We are looking for a crystal with a minimum direct gap of 0.516 eV, give or take 0.050 eV, among 10 crystals that contain tellurium. Each candidate is calculated in turn with PBEsol, using GPAW.

The table below gives the formation energy of every candidate, taken from earlier calculations.

| candidate | formation energy (eV/atom) |
|---|---|
| LiBiTe2 (R3m) | -0.321 |
| NaInTeS (I2_12_12_1) | -0.689 |
| Sr2ZnTeO6 (I4/m) | -2.109 |
| Cs2SiTe4 (P-1) | -0.593 |
| Zn3HgTe2Se2 (Pmm2) | -0.421 |
| Zn3CdTe4 (Pm) | -0.382 |
| Ge6TeSe3S2 (P1) | -0.228 |
| Zn3TeS2 (I-4m2) | -0.635 |
| CdSnTeS (P3m1) | -0.270 |
| MgCd2Te2Se (P3m1) | -0.604 |

For crystals that contain tellurium, earlier data show a smaller minimum direct gap mostly accompanying a higher formation energy. That trend informs which candidate comes next.

First up is Sr2ZnTeO6, which gives 1.710 eV. That is too high, so a crystal with a higher formation energy is next: Zn3TeS2, whose formation energy is -0.635 eV/atom. It gives 1.139 eV. As the result is above the target, the next candidate should have a higher formation energy. Ge6TeSe3S2, at -0.228 eV/atom, comes out at 0.185 eV. By a linear estimate the target sits at a formation energy of about -0.369 eV/atom, so the next candidate is Zn3CdTe4, with -0.382 eV/atom, the nearest of those left. Result: 0.994 eV. The last two results, joined by a straight line, point to a formation energy of about -0.291 eV/atom. Running CdSnTeS (-0.270 eV/atom), the nearest remaining, gives 0.833 eV. Search closed without a match. On the results so far and the rule guiding the search, the crystal sought should have a formation energy between -0.270 eV/atom and -0.228 eV/atom, but none of the untried candidates falls in that range. The nearest result was that of CdSnTeS, at 0.833 eV.